Finding the biaxial strain in the (110) plane at which Al2Os (I4/mmm) reaches a target minimum direct gap

We look for the biaxial strain in the (110) plane at which Al2Os (I4/mmm) has a minimum direct gap of 1.934 eV. A difference of 0.005 eV is allowed. The runs use G0W0@PBEsol in VASP. We did not relax the structures again. They had been relaxed with PBEsol before. We can only run the calculation at -1, -0.5, 0, +0.5 and +1 %. No other settings are available.

We start at 0 %. The result is 1.886 eV.

This lies below the target. A second run at -0.5 % shows the direction. It gives 1.910 eV.

By a straight line through the last two runs, the target lies near -1.00 %. The nearest setting is -1 %. It yields 1.932 eV.

The value matches 1.934 eV within the tolerance, and no further run is needed.

The runs are summed up in the table that follows. They appear in the order in which they were made.

```
strain (%),minimum direct gap (eV)
0,1.886
-0.5,1.910
-1,1.932
```